At what shear strain between [010] and [001] does the minimum direct gap of WMoO6 (Amm2) reach 1.562 eV, within 0.005 eV? We answer this with calculations using PBE in GPAW. Only the following settings are available for runs: 0, +1.12, +2.25 and +3.38 %.

The first run, at 0 %, gives 1.631 eV.

The result at the extreme setting exceeds the target, which leaves settings on a single side. Of these, +2.25 % is the next to run, and it returns 1.563 eV. We have reached the target of 1.562 eV within the tolerance, which ends the search.